This memo describes a search for the pressure at which ZrGe2SnO6 (R3m) has a mean nearest-neighbour distance of 1.9894 Å, with a tolerance of 0.0010 Å. The calculations use PBEsol in VASP. Calculations are available only at the following settings: 0, 3, 6 and 9 GPa.

At 0 GPa, the initial run gives 2.0014 Å. At this stage the result is too high. It is known that pressure usually brings the atoms closer together. The search therefore moves to 3 GPa, where the value is 1.9961 Å. From a straight line through the previous two points, the target should be reached at roughly 6.8 GPa. The next run, at 6 GPa, gives 1.9900 Å. This satisfies the tolerance, and the search is concluded.